Which of 12 crystals of space group P-43m has an isotopically pure lattice thermal conductivity at 300 K of 215.6 W/(m K), within 5.0 W/(m K)? The isotopically pure lattice thermal conductivity at 300 K is calculated for one candidate at a time with PET-OMat-S in UPET 0.3.1.

For each candidate, the Debye temperature from earlier calculations is as follows.

| candidate | elastic Debye temperature (K) |
|---|---|
| B4PN3 | 1468.88 |
| NaLi7Se4 | 341.38 |
| Si3Ge5 | 407.90 |
| B4P3N | 1143.99 |
| GaAl3N4 | 820.25 |
| Cd4TeSe3 | 176.16 |
| Cd4SeS3 | 211.95 |
| Si7Ge | 559.87 |
| Si3C5 | 1239.95 |
| Zn4SeS3 | 329.80 |
| Mg3ZnSe4 | 255.01 |
| AlIn3P4 | 326.49 |

The choice is guided by earlier results for crystals of space group P-43m, in which the isotopically pure lattice thermal conductivity at 300 K is mostly higher where the Debye temperature is higher.

Calculation begins with Si3Ge5, whose isotopically pure lattice thermal conductivity at 300 K is 68.4 W/(m K). To raise the result, Si3C5, with a higher Debye temperature of 1239.95 K, is calculated next: 214.8 W/(m K). This meets the target of 215.6 W/(m K) within the tolerance, so the crystal is the one looked for.